## Films that contain sulfur screened for a target ionisation energy

Calculations with r2SCAN in VASP are used to search 12 films that contain sulfur. The target is an ionisation energy of 4.54 eV, with a tolerance of 0.07 eV. One candidate is calculated at a time. The mean nearest-neighbour distance of each candidate is known from earlier calculations. The values are listed below.

| candidate | crystal structure | film | mean nearest-neighbour distance (Å) |
|---|---|---|---|
| Ga4CdAs4S(11-20) | R3m | 6.0 Å | 2.4120 |
| KSbS2(001) | C2/c | 11.7 Å | 2.6077 |
| MgS(10-10) | P6_3mc | 10.4 Å | 2.3623 |
| K2S(111) | antifluorite | 4.3 Å | 3.2081 |
| PbSnS2(010) | Amm2 | 10.2 Å | 2.5850 |
| SnPb4S5(010) | Immm | 11.6 Å | 2.6751 |
| KInS2(11-20) | R-3m | 7.8 Å | 2.6787 |
| PbS(001) | rock salt | 18.0 Å | 2.7644 |
| Cd3SeS2(110) | Cmc2_1 | 12.6 Å | 2.5306 |
| BaS(11-20) | NiAs type | 4.4 Å | 2.9857 |
| CdPbSeS(10-10) | P6_3mc | 10.7 Å | 2.6567 |
| Zn2CdS3(110) | Cmc2_1 | 5.8 Å | 2.3080 |

Earlier results suggest a rule that holds for films that contain sulfur. Where the mean nearest-neighbour distance is larger, the ionisation energy is mostly lower. We follow this rule in choosing candidates.

We begin with Zn2CdS3(110). The result is 6.26 eV. The value is too high. A larger mean nearest-neighbour distance is called for, so PbS(001) comes next (2.7644 Å). The result is 4.58 eV. The result matches the target of 4.54 eV. This crystal is the one sought.